### Minimum direct gap across crystals that contain sulfur: finding a crystal with a set value

Problem: which of 14 crystals that contain sulfur has a minimum direct gap of 2.9 eV, within 0.1 eV? The minimum direct gap is calculated for one candidate at a time with LAK in VASP. Structural relaxation was not part of these runs: it had been done before with PBE.

The mean atomic mass of each candidate is already known and listed below.

```
candidate            mean atomic mass (u)
Pb6SeS5 (C2/m)                     123.54
NaGaP2S7 (C2)                       34.46
MgCdSeS (R3m)                       61.94
ZrTiS4 (P2_1)                       44.56
Pb4TeSe2S (R3m)                    143.30
SiGeS4 (I-4)                        38.16
Mg6Se5S (P3m1)                      47.73
Pb6Te3Se2S (C2/m)                  151.33
Cd5Hg3SeS7 (R3m)                    91.70
ZnCd3Sn2Se5S (P3m1)                 88.91
Pb5Te3SeS (I4mm)                   152.98
Cu3TeS3Cl (R3m)                     56.23
Zn6Se5S (P3m1)                      68.27
YbZnS2 (R-3m)                       75.64
```

Among crystals that contain sulfur, earlier results show that the minimum direct gap is mostly smaller where the mean atomic mass is higher. This rule guides the search. For YbZnS2, the first candidate, the result is 3.6 eV. To bring the value down, Cd5Hg3SeS7 is calculated (mean atomic mass 91.70 u, higher): 0.3 eV. The last two results, joined by a straight line, point to a mean atomic mass of about 79.05 u. Nearest among those left is ZnCd3Sn2Se5S (88.91 u), which yields 1.2 eV. After three runs, the search stops. Given the results and the guiding rule, the wanted crystal should have a mean atomic mass between 75.64 u and 88.91 u, yet no candidate still untried lies in that range. Of all the crystals computed, YbZnS2 came closest, with 3.6 eV.